A value of the biaxial strain in the (0001) plane is looked for at which the band gap of AlGaO3 (R3c) lies within 0.020 eV of 3.990 eV. The calculations are done in SIESTA with PBE+D3. The crystal structures used here had been relaxed beforehand with a different method, PBE. The choice of settings is limited, since a run can be set up only at -3, -2, -1 and 0 %.

A value of 3.589 eV is found in the first run, which is made at 0 %.

The search was started at an extreme setting, and the result came out too low. Only one direction is left open. With −2 %, the next run yields 3.871 eV.

A straight line through the last two runs reaches the target at about −2.8 %. The nearest setting available is −3 %, where 3.987 eV is obtained.

The required accuracy has been reached, and the search is finished with three runs.